Finding the strain along [010] under uniaxial stress that gives Si2Ge (Cm) the transverse strain we want

At which strain along [010] under uniaxial stress does Si2Ge (Cm) reach a transverse strain of -0.465 %, within 0.050 %? We answer that by running Tersoff calculations in LAMMPS. The runs are limited to -2, -1, +1 and +2 %, with nothing in between.

The first run, at +1 %, gives -0.230 %.

The value so far is too high, and we know that a crystal that is stretched in one direction usually shrinks across it. That points us to +2 %, which gives -0.453 %. This result meets the target within the tolerance, and with two runs made, we're finished.